In this exercise, the biaxial strain in the (001) plane is varied until the volume per atom of WMo (Cmme) equals 15.51 Å³ within 0.03 Å³. The values are calculated with PBEsol using Quantum ESPRESSO. Runs may be carried out at -1.5, -0.75, 0, +0.75 and +1.5 %, and at no other settings.

The calculation at -0.75 %, our starting point, gives 15.36 Å³. As the value found so far is too low and stretching a crystal usually gives it more volume, the search continues with 0 %. The result at this setting is 15.49 Å³. With 15.49 Å³ at 0 %, the target is met. The search required two runs.